For ZrTe2 (CdI2 type), the number of layers is sought at which a mean nearest-neighbour distance of 2.8834 Å is obtained, with a tolerance of 0.0004 Å. All runs were carried out with PBE+D3(BJ) in GPAW. Runs are possible at 1, 2, 3 and 4 layers only, and no other settings were considered.

Starting at 2 layers, the calculation yields 2.8854 Å. As the value is too high and one run gives no indication of the direction to take, the calculation is repeated at 4 layers, yielding 2.8833 Å. Since the deviation from 2.8834 Å is within the tolerance, this setting was accepted and the search was terminated after two runs.